## Finding the biaxial strain in the (100) plane at which LiTaO3 (C2/c) reaches a wanted band gap

Using VASP with PBE, we search for the biaxial strain in the (100) plane at which the band gap of LiTaO3 (C2/c) equals 4.11 eV, allowing 0.01 eV. Runs can be performed at -3, -2, -1 and 0 %, but not at any intermediate setting.

Our first run is at 0 % and gives 4.17 eV. A value that is too high at an end setting leaves only one direction open. Moving that way, we try -1 % next and find 4.14 eV.

A straight line through the last two runs reaches the target at about -2.0 %. The nearest available setting, -2 %, gives 4.11 eV. The result falls within the tolerance, and no further runs are needed.